We look for the thickness of a film with (010) faces at which NiPt3Si4 (P2_1/m) has a surface energy of 1.476 J/m², within 0.008 J/m², and run MACE-MPA-0 calculations in MACE 0.3.16 to find it. A run is possible at 3.5, 5.3, 7.1 and 8.8 Å, and at no setting in between or beyond.

The first run, at 3.5 Å, gives 1.249 J/m².

The search opens at the extreme setting, and the result falls short of the target. Settings on one side are all that is left, and the next run, at 7.1 Å, yields 1.494 J/m².

With the target between the values at 3.5 Å and 7.1 Å, we try 5.3 Å next. It gives 1.475 J/m².

With this result inside the tolerance, the search is complete.